**Searching crystals of space group C2 for a given mean nearest-neighbour distance**

So we have 10 crystals of space group C2 to pick from. Target mean nearest-neighbour distance: 2.54 Å, tolerance 0.04 Å. Calculations are MACE-MPA-0 in MACE 0.3.16, one crystal at a time. For each candidate we already know the mean atomic mass. Here it is:

| candidate | mean atomic mass (u) |
|---|---|
| Mg3Zn3Al4N8 | 27.17 |
| K6TaNbS16 | 42.56 |
| SiGe2PbO8 | 42.38 |
| LuYTa2O8 | 62.81 |
| HfTi | 113.18 |
| ZrTaSi2Ge2 | 78.93 |
| ZnCu2SiSe2S2 | 55.33 |
| Co3W2Mo3 | 104.04 |
| Si3SeO8 | 24.27 |
| AlGaInSbAs2 | 80.52 |

We look at earlier results for crystals of space group C2. Those with a higher mean atomic mass mostly show a larger mean nearest-neighbour distance. So we choose with that in mind.

We start with LuYTa2O8. Its mean nearest-neighbour distance comes out at 1.97 Å. Too low. So next we want a higher mean atomic mass. That's Co3W2Mo3, at 104.04 u. It gives 2.52 Å. That is within the tolerance of the target. So we have found it, after two runs.